Identifying a crystal with a given electron affinity among sheets that contain oxygen

We search 8 sheets that contain oxygen for one with an electron affinity of 0.83 eV to within 0.10 eV. Candidates are calculated one after another using HSE06@PBE in GPAW 26.7.0. The crystal structures had been relaxed with rev-vdW-DF2 before these calculations. As a starting point, the table below gives the band gap of each candidate, taken from earlier calculations.

```
candidate,form,band gap (eV)
HfSnO3,single layer,4.761
SnPbO2,single layer,3.404
MoSnO5,single layer,4.277
GeSnO2,single layer,2.561
PbC2O4,2 layers,4.354
ZnPtO2,single layer,2.179
SnO,3 layers,2.631
LiHO,3 layers,5.524
```

Earlier results for sheets that contain oxygen show that those with a larger band gap mostly have a smaller electron affinity. This tendency guides the choice among the candidates.

Starting with GeSnO2, we obtain an electron affinity of 3.67 eV.

The value exceeds the target, so we turn to a larger band gap and calculate HfSnO3 (4.761 eV), which yields 1.43 eV.

From the last two results, a linear estimate suggests a band gap of about 5.350 eV. We therefore calculate LiHO, whose band gap of 5.524 eV is the closest left, and obtain 0.86 eV.

This value agrees with the target of 0.83 eV within the tolerance, so this crystal is the one looked for.